# Bulk modulus target across crystals with the cubic Laves structure

Which of 14 crystals with the cubic Laves structure has a bulk modulus of 130.2 GPa, within 7.0 GPa? Candidates are calculated one by one with PET-MAD-S 1.6 in UPET. For each candidate, volume per atom is already known from earlier calculations:

| candidate | volume per atom (Å³) |
|---|---|
| Ru2W | 14.685 |
| V2W | 13.982 |
| SrPt2 | 19.958 |
| ZrAl2 | 17.420 |
| LaPt2 | 20.027 |
| CdPd2 | 17.155 |
| CaPd2 | 18.966 |
| LaRh2 | 18.780 |
| MgAg2 | 19.403 |
| SrPd2 | 20.211 |
| LaMg2 | 27.997 |
| NaAu2 | 20.300 |
| NbRu2 | 15.370 |
| Au2Pb | 21.835 |

Guide for the selection: in earlier results for crystals with the cubic Laves structure, volumes per atom and bulk moduli mostly move in opposite directions.

SrPd2 is run first and gives 90.7 GPa. Result too low. Next candidate LaRh2, volume per atom 18.780 Å³, smaller than before. Result 134.8 GPa. Target met. This crystal ends the search after two runs.